To find the pressure that brings the lattice parameter a of Ge5PbC2 (P3m1) to 3.22 Å (within 0.01 Å), I ran a series of SevenNet-0 calculations with SevenNet. You can't pick an arbitrary value here. Runs are possible only at 0, 4, 8 and 16 GPa.

Starting at 0 GPa, the run gives 3.26 Å.

The value so far is too high. Since pressure usually shortens the lattice parameters, the next setting to try is 4 GPa, and that gives 3.22 Å. The result is within the tolerance around the target, which ends the search after two runs.